We search among 11 crystals of space group Pmm2 for one with a maximum zone-centre phonon frequency without LO shift of 328 cm⁻¹ within 20 cm⁻¹, computing one candidate at a time with PBE in the unnamed code. For each candidate, the mean nearest-neighbour distance is known from earlier calculations. The table lists these values.

```
candidate,mean nearest-neighbour distance (Å)
In4SbAs2P,2.66
TaNb3N4,2.23
Ca2TiSnO6,2.02
Hf3TiS8,2.43
VSnPbC,2.25
B4SbAs2P,2.05
TiSnPb2O6,2.06
Si2GeC,2.10
SrZr2PbO6,2.16
BaSrHfPbO6,2.24
LiZrNbCu,2.64
```

Among crystals of space group Pmm2, a larger mean nearest-neighbour distance has mostly gone together with a lower maximum zone-centre phonon frequency without LO shift in earlier results, and the search makes use of this. For Ca2TiSnO6, the first candidate, we obtain a maximum zone-centre phonon frequency without LO shift of 751 cm⁻¹. Too high. Next comes In4SbAs2P, with a larger mean nearest-neighbour distance of 2.66 Å. We obtain 288 cm⁻¹. The last two results define a line that meets the target at a mean nearest-neighbour distance of roughly 2.60 Å. We choose LiZrNbCu, with 2.64 Å, and get 458 cm⁻¹. We end the search after three runs with no crystal found. Applied to the values obtained, the rule that guides the search requires a mean nearest-neighbour distance between 2.64 Å and 2.66 Å. All untried candidates lie outside this window. The closest value is In4SbAs2P's, 288 cm⁻¹.